### Searching crystals that contain yttrium for a target band gap

This record follows a search through 16 crystals that contain yttrium for a band gap of 2.780 eV, within 0.200 eV. Each candidate is calculated in turn with LDA, using the unnamed code. Earlier calculations give the formation energy for every candidate, as shown in the following table.

| candidate | structure | formation energy (eV/atom) |
|---|---|---|
| YAl2N3 | P-3m1 | -1.5018 |
| LaYAl2O6 | P4/mmm | -3.6633 |
| Ba2YNbO6 | Fm-3m | -3.4750 |
| YSc2Ga2N5 | Imm2 | -1.3234 |
| Y2MnRuO6 | Fm-3m | -2.4034 |
| YSc2AlO6 | R3 | -3.6989 |
| YAl3N4 | Pm-3m | -1.2440 |
| Y2ScGaN4 | R-3m | -1.5990 |
| La3YO6 | Cm | -3.7496 |
| YScO3 | R-3 | -3.8732 |
| Y2ScInN4 | R-3m | -1.5650 |
| YFe2CoH6 | Amm2 | -0.2302 |
| YSc3O6 | R3 | -3.8847 |
| YVO4 | I4_1/a | -3.3392 |
| YNbSiGeO8 | I-4m2 | -2.9709 |
| LaYO3 | C2/m | -3.7919 |

We rely on a trend seen in earlier results for crystals that contain yttrium. Those with a higher formation energy mostly have a smaller band gap.

The first candidate is Y2ScGaN4, whose band gap comes out at 0.449 eV. Since the value falls short of the target, YVO4 was taken next because of its lower formation energy of -3.3392 eV/atom. The result is 2.791 eV. This is the crystal we were looking for, and the search ends here.